Calculations with PBE in VASP are used to find the biaxial strain in the (0001) plane at which the density of ZnCuSe2 (R3m) comes to 5.236 g/cm³, within 0.010 g/cm³. Calculations can be run only at the settings -2, -1, 0, +1 and +2 %, so the answer has to be taken from among these values.

The search starts at 0 %, with a result of 5.362 g/cm³. Here the value is too high, and stretching a crystal usually lowers its density. This points to +1 % as the next setting, which yields 5.301 g/cm³.

Following a straight line through the last two runs, the target lies near +2.1 %. The next run uses +2 %, the nearest setting, and gives 5.239 g/cm³. The result lies within the tolerance, and the search stops here.

All runs from the preceding steps appear in the table below, kept in the order in which they were made.

| strain (%) | density (g/cm³) |
|---|---|
| 0 | 5.362 |
| 1 | 5.301 |
| 2 | 5.239 |